## Setting the ionisation energy of SrH2 (fluorite) through adjustment of the thickness of a film with (111) faces

Using ABINIT with PBE, a series of runs is made to locate the thickness of a film with (111) faces at which the ionisation energy of SrH2 (fluorite) matches 4.17 eV to within 0.02 eV. The set of permitted settings is limited to 6.8, 10.2, 13.5 and 16.9 Å, and any run must use one of these.

The first run, at 6.8 Å, gives 4.36 eV. The first run was made at one end of the range of settings, and its value came out too high. Only settings on one side of it therefore remain, so 13.5 Å was run next, giving 4.07 eV. Since the target falls between the values at 6.8 Å and 13.5 Å, a run at 10.2 Å, which sits between them, comes next. This gives 4.17 eV. That lies within tolerance of the target of 4.17 eV, and the search stops after three runs.